We seek the strain along [001] under uniaxial stress that brings the phonon-limited hole mobility at 300 K along the stress of ZnS (zinc blende) to 82.61 cm²/(V s). The tolerance is 2.00 cm²/(V s). Calculations use r2SCAN in VASP. The mobility also draws on other calculations: HSE06 bands from VASP, and GGA electron–phonon couplings from Quantum ESPRESSO. Calculations are available only at -3, -2, -1 and 0 %.

The first run, at 0 %, gives 44.21 cm²/(V s). The search began at an end of the available settings. That result falls short of the target. The next candidate is −2 %, on the only side left. It yields 69.00 cm²/(V s).

A straight line through the last two runs reaches the target at about −3.1 %. The nearest available setting is −3 %. It gives 83.66 cm²/(V s). This value is close enough to 82.61 cm²/(V s). The search is complete after three runs.